Which of 12 crystals of three elements has a density of 4.2 g/cm³, within 0.2 g/cm³? Each candidate is calculated in turn. The calculations use PET-OMAD-S in UPET. The table below gives the known mean atomic mass of each candidate.

```
candidate  structure  mean atomic mass (u)
Hg3SeS2         Imm2                124.14
Mg3PbSe4       Pm-3m                 74.50
Cs4TiSe4       P-43m                 99.49
HfTa2C3         P2/m                 96.07
Cu2TeSe        P-6m2                 83.42
NaAuSe      P6_3/mmc                 99.64
LiNi3H4        Pm-3m                 23.38
InMo3Se3      P6_3/m                 91.37
Al4GeC2          R3m                 29.23
Ca2GeSn         Amm2                 67.87
MgBC           P-6m2                 15.71
HfSnS4          Pmma                 70.91
```

Earlier results for crystals of three elements show a trend. Those with a higher mean atomic mass mostly have a higher density. This guides the choice. The rule applies only to crystals of three elements.

A first calculation for Cu2TeSe gives 7.6 g/cm³. The result is too high. Next comes Al4GeC2, with a lower mean atomic mass of 29.23 u. Its value is 3.4 g/cm³. That is too low. The next candidate has a higher mean atomic mass. It is Ca2GeSn, with a mean atomic mass of 67.87 u. It gives 4.2 g/cm³. That is the crystal looked for. No further candidates are needed.